Which biaxial strain in the (100) plane yields a mean nearest-neighbour distance of 2.352 Å (within 0.001 Å) for Ni4SiGe3 (Pm)? We answer with PBE calculations in CP2K 2026.2. Runs are possible at 0, +1, +2 and +3 %, and at no other setting.

At 0 %, the first calculation yields 2.343 Å. The current result is too low. We use the fact that stretching a crystal usually moves its atoms apart and choose +1 % as the next setting. This run gives 2.347 Å. The last two runs, joined by a straight line, reach the target near +2.2 %. The run at +2 %, the nearest setting, returns 2.352 Å. This meets the target: at +2 %, the value is 2.352 Å, close enough to 2.352 Å after three runs.